This search concerns Zn5TeSe4 (I-4m2). We want the shear strain between [110] and [001] at which its band gap is 0.946 eV, within 0.005 eV. All runs use PBEsol in VASP. You can run the calculation at 0, +1.5, +3 and +4.5 %, but at no other setting.

We start at 0 %. The result is 0.988 eV. Our first run took an end setting. The value came out too high. So we can only move in one direction. We try +3 % and get 0.943 eV. This lies within the tolerance. The search took two runs.